The mean nearest-neighbour distance of ScGaIn2N4 (P3m1) is calculated at several values of biaxial strain in the (0001) plane with CHGNet 0.3.0 in the chgnet package, until it reaches 2.083 Å to within 0.001 Å. The settings open to calculation are limited to -2.4, -1.2, 0, +1.2 and +2.4 %.

The search begins at 0 %, which gives 2.077 Å. At this stage the result is too low. It is known that stretching a crystal usually moves its atoms apart, so the search moved to +2.4 %, which gave 2.086 Å. On a linear estimate from the two latest runs, the target lies near +1.6 %. The nearest setting is +1.2 %, giving 2.083 Å. That is close enough to the target of 2.083 Å, and the search stops after three runs.